Target: a band gap of 2.02 eV for AlGa5In2N8 (Cm), within 0.04 eV. Variable: biaxial strain in the (100) plane. Method: GLLB-SC in GPAW. A relaxation with PBEsol preceded these calculations. Runs can be made only at 0, +1.5, +3 and +4.5 %. Settings in between cannot be run.

Start at 0 %. Result: 2.25 eV. A value that is too high at an end setting leaves one direction open. The search takes that direction. +3 % gives 2.15 eV. The last step went the right way but not far enough. The next run is at +4.5 %, further on. It gives 1.95 eV. No setting meets the tolerance. +3 % and +4.5 % are neighbouring settings. The target 2.02 eV lies between their results, but neither result is close enough. The closer one is +4.5 %, with 1.95 eV. A straight line between the two results reaches the target at about +4.0 %.

All runs are collected below. They appear in the order in which they were made.

```
strain (%)  band gap (eV)
0                    2.25
3                    2.15
4.5                  1.95
```